### Finding the share of Sc replaced by Y that gives CuScO2 (R-3m) a target volume per atom

The task is to find the share of Sc replaced by Y at which CuScO2 (R-3m) has a volume per atom of 13.1 Å³, to within 0.1 Å³. The volume per atom is calculated with MACE-MPA-0 in MACE. We are restricted to runs at 0, 33.3, 66.7 and 100 %.

Starting at 100 %, we obtain 15.9 Å³. Next comes 33.3 %, which gives 14.0 Å³. It is chosen because the first run, made at the extreme setting, gave a value that was too high, so only settings on the opposite side are left to try.

A straight line through the last two runs reaches the target at about 2 %. The nearest available setting is 0 %, which gives 13.1 Å³. This meets the target of 13.1 Å³ within the tolerance, and the search ends.